**Determination of the biaxial strain in the (0001) plane that gives Al3GaO6 (R3) a specified strain normal to the plane**

For Al3GaO6 (R3), the biaxial strain in the (0001) plane is sought at which the strain normal to the plane equals -0.4 % within a tolerance of 0.1 %. The strain normal to the plane is calculated with MACE-MPA-0 using MACE. Calculations are available only at -1.5, -0.75, +0.75 and +1.5 %.

The search begins at -1.5 %, where the result is 0.9 %. The value obtained so far is too high. Since a crystal that is stretched in a plane usually gets thinner across it, the next setting is +0.75 %, which gives -0.4 %. This satisfies the tolerance. The search therefore ends, having required two runs in total.